# Target band gap: candidates from crystals of space group R-3m that contain selenium

Runs with WC in FLEUR are made on 10 crystals of space group R-3m that contain selenium, one candidate at a time, to find one with a band gap of 0.291 eV to within 0.050 eV. These runs used structures relaxed previously with PBEsol. The mean atomic mass is available for all the candidates, as follows.

```
candidate   mean atomic mass (u)
MgPbSe2                    97.36
SrPb3Se2S2                116.41
Sb4Te2Se                  117.32
LiYSe2                     63.45
Pb4TeSe3                  149.16
CdPb3Se4                  131.24
BaPb3Se2S2                122.62
Y4Te2Se                    98.54
RbLaSe2                    95.58
CaPb3Se2S2                110.47
```

Earlier results for crystals of space group R-3m that contain selenium show that those with a higher mean atomic mass mostly have a smaller band gap, which guides the choice here.

We begin with BaPb3Se2S2. Its band gap is calculated as 0.709 eV. That is too high, so a crystal with a higher mean atomic mass is next: CdPb3Se4, whose mean atomic mass is 131.24 u. It gives 0.316 eV. This is the crystal we were looking for, so the search stops here.